For BN (zinc blende), the strain along [001] under uniaxial stress is varied until the volume per atom reaches 5.929 Å³ within 0.007 Å³, with each run calculated by r2SCAN in the unnamed code. The choice is limited to 0, +1.2, +2.4 and +3.6 %, because runs were possible only at these settings.

The first run, at +2.4 %, gives 5.974 Å³. Up to this point the value was too high. It is known that stretching a crystal usually gives it more volume, so the search moved to 0 % and obtained 5.879 Å³. A linear estimate based on the last two runs points to about +1.3 %. We therefore run at +1.2 %, the closest available setting, and obtain 5.926 Å³. This meets the target within the tolerance, which ended the search.